Finding the pressure that gives MoSe2 (P6_3/mmc) the wanted lattice parameter c

Here we search for the pressure at which the lattice parameter c of MoSe2 (P6_3/mmc) equals 12.5637 Å to within 0.0200 Å, using PBE+D3(BJ) in GPAW. We can only run the calculation at 0, 1, 2 and 4 GPa.

At 0 GPa, the first run gives 12.7067 Å. The value so far is too high. Since pressure usually shortens the lattice parameters, the next setting to try is 1 GPa, which gave 12.5574 Å. This meets the target of 12.5637 Å within the tolerance, so no further runs are needed. If we interpolate between the runs, the value of exactly 12.5637 Å lies at about 0.96 GPa.